## Matching a target minimum direct gap within crystals of three elements

Among 17 crystals of three elements, I look for one whose minimum direct gap is 2.8 eV within 0.2 eV. Each candidate gets its own revPBE+D3(BJ) calculation in CP2K 2026.2. The volume per atom of each candidate is known from earlier calculations and is listed below.

| candidate | structure | volume per atom (Å³) |
|---|---|---|
| Zn3Sb2O8 | P2_1/c | 13.4 |
| CaPbO2 | Pmma | 16.1 |
| ZnGa2O4 | spinel | 10.7 |
| AlCuTe2 | I-42d | 26.6 |
| AlIn2As3 | P3m1 | 26.1 |
| Cd2SeS | P3m1 | 26.8 |
| Al2AsP | P3m1 | 21.0 |
| Mg3ZnO4 | P4/mmm | 9.6 |
| Sn2SeS3 | Pmc2_1 | 22.6 |
| In2AsP | P-4m2 | 26.8 |
| Na4BrCl3 | Pm-3m | 22.9 |
| Ge2CO2 | I-4m2 | 12.0 |
| MgZn4O5 | R3m | 12.1 |
| ZnAl2O4 | spinel | 9.5 |
| TlSbI4 | Cmmm | 45.5 |
| Zn3N2O8 | P2_1/c | 10.1 |
| BiClO | P4/nmm | 18.6 |

For crystals of three elements, earlier results link a larger volume per atom to a lower value of minimum direct gap in most cases. I pick candidates with this in mind. For Sn2SeS3, the first candidate, the minimum direct gap comes out as 0.6 eV. Too low, so I move to a smaller volume per atom and pick ZnAl2O4 (9.5 Å³). The result is 4.2 eV. Drawing a straight line through the last two points, I expect the target near a volume per atom of 14.6 Å³. I take Zn3Sb2O8, at 13.4 Å³ the nearest one left, and get 1.0 eV. A straight line through the last two results puts the target at a volume per atom of about 11.2 Å³. Of the candidates left, ZnGa2O4 comes nearest, with 10.7 Å³, and it gives 2.6 eV. This is the crystal I was looking for, so the search ends here.